## Pressure required for a target maximum zone-centre phonon frequency without LO shift in TiAlCu2 (Heusler)

For TiAlCu2 (Heusler), the pressure that gives a maximum zone-centre phonon frequency without LO shift of 319.59 cm⁻¹ within 2.00 cm⁻¹ is determined with PBEsol, using VASP. Runs are possible only at the following settings: 0, 4, 8 and 16 GPa.

A first run is made at 0 GPa and gives 293.52 cm⁻¹. The first run was made at one end of the available settings, and its value was too low. Only settings on one side remain, so 8 GPa was run next. It gave 320.10 cm⁻¹.

The tolerance is met, and the search is concluded after two runs. Interpolated between the calculated points, the setting for exactly 319.59 cm⁻¹ is about 7.85 GPa.